# Density of SnPbTe2 (P4/nmm) as a function of biaxial strain in the (100) plane

For SnPbTe2 (P4/nmm), the question is which biaxial strain in the (100) plane gives a density of 7.49 g/cm³ within 0.02 g/cm³. Each run is an LDA calculation in CP2K. The entries for this crystal cover 0, +1, +2 and +3 % and no other settings.

First run: 0 %, giving 7.70 g/cm³.

The last result is too high. As stretching a crystal usually lowers its density, the next candidate is +1 %, whose run gives 7.59 g/cm³.

The last two results, joined by a straight line, point to about +1.9 %. At +2 %, the nearest setting, the result is 7.49 g/cm³.

This is within the tolerance of the target, and the search ends after three runs.